# Target bulk modulus search in crystals of four elements

Using MACE 0.3.16 with MACE-MPA-0+D3(BJ), candidates from 12 crystals of four elements are calculated one by one until one has a bulk modulus of 52.29 GPa within 5.00 GPa.

Known values of the mean nearest-neighbour distance, from earlier calculations, for each candidate:

```
candidate,structure,mean nearest-neighbour distance (Å)
ZnAl6SiN8,Pm,1.847
Si3Ge6SnPb2,P31m,2.496
Al2Ga2InSb5,R3m,2.668
Bi2Sb2Te3Se3,C2/m,2.900
AlGaIn2O6,P-3m1,1.970
YSc4In2N7,Cm,2.247
Lu2ScGaO6,P-6m2,2.035
YAlGa2N4,Cmm2,1.958
Mg3Zn2CdS6,P3m1,2.392
Mg2ZnCd5O8,Pm,2.064
BaTiAl2O6,P4/mmm,1.988
In4SbAsP2,P-42m,2.620
```

Earlier results for crystals of four elements show that those with a larger mean nearest-neighbour distance mostly have a lower bulk modulus. This guides the choice.

First up: Mg2ZnCd5O8, with a bulk modulus of 104.33 GPa. That is too high, so a crystal with a larger mean nearest-neighbour distance is next: Mg3Zn2CdS6, whose mean nearest-neighbour distance is 2.392 Å. It gives 64.68 GPa. Linear estimate: a mean nearest-neighbour distance near 2.494 Å. The closest remaining candidate is Si3Ge6SnPb2 at 2.496 Å, which yields 58.91 GPa. From the last two results, a straight line points to a mean nearest-neighbour distance near 2.615 Å. Running In4SbAsP2, at 2.620 Å, gives 59.79 GPa. This time the rule fails: In4SbAsP2 moves away from the target, so more than mean nearest-neighbour distance is at play. The search proceeds. Since the result exceeds the target, Al2Ga2InSb5 follows, with a larger mean nearest-neighbour distance of 2.668 Å, and yields 53.42 GPa. With a result matching 52.29 GPa, this crystal is the one looked for. It took five runs.